Using PBEsol in VASP, runs on LiAlGe (half-Heusler) are made at several values of share of Ge replaced by Si until the mean nearest-neighbour distance comes to 2.5777 Å, within 0.0010 Å. It should be recorded that runs were possible at 0, 25, 50, 75 and 100 % and at no other settings.

The initial run at 25 % returned 2.5635 Å. As the value is too low and the direction is not yet known, a second point was calculated at 50 %. The result was 2.5585 Å. That step increased the distance to the target. The search was therefore continued on the other side, at 0 %, giving 2.5776 Å. The result agrees with the target of 2.5777 Å within the tolerance, so no further runs are needed. The search took three runs.